# Screening crystals of space group I-4 by band gap

This search uses r2SCAN in GPAW to calculate the band gap of 16 crystals of space group I-4, one at a time, until one comes to 0.760 eV within 0.100 eV. The geometries come from an earlier relaxation with PBEsol.

The mean atomic mass of each candidate is already known and is listed below.

```
candidate   mean atomic mass (u)
Ga4InP5                       55
BPSe4                         60
BPS4                          28
YTaGe2O8                      45
HgAl2Se4                      81
ZnCu2GeS4                     49
Au2GePbSe4                   124
Cd4HgSe5                     105
MgGaInTe4                    103
In2HgTe4                     134
MgZnSi2As4                    56
LiGa2CuTe4                    90
BPO4                          18
Al4GaP5                       33
ZnAg2SnS4                     66
Ga2HgS4                       67
```

Among crystals of space group I-4, a higher mean atomic mass has mostly gone with a smaller band gap in earlier results. That is used here to pick candidates. We start with LiGa2CuTe4. Its band gap comes out at 1.232 eV. The result is above the target. Moving to a higher mean atomic mass, we try MgGaInTe4 (103 u), which gives 1.576 eV. The result for MgGaInTe4 moved away from the target, against the rule of thumb, so mean atomic mass is not all that counts. The search goes on. As the result exceeds the target, the next candidate has a higher mean atomic mass. Au2GePbSe4 (124 u) yields 0.339 eV. Joining the last two results with a straight line suggests a mean atomic mass near 117 u. Among those left, Cd4HgSe5 is nearest with 105 u. It comes out at 0.737 eV. This crystal meets the target, so the search is done.